For HfTiS4 (P-3m1), the question is which strain along [0001] under uniaxial stress gives a volume per atom of 20.275 Å³, to within 0.030 Å³. It is answered with PBE+D3(BJ) calculations in VASP 6.6.1. The choice of setting is confined to -1.2, 0, +1.2 and +2.4 %.

At 0 %, the first result is 19.853 Å³. Because stretching a crystal usually gives it more volume, a value that is too low points towards +2.4 %. That setting yields 20.291 Å³. This is within the tolerance, so the search ends. An exact value of 20.275 Å³ would lie at roughly +2.31 %, interpolated between runs.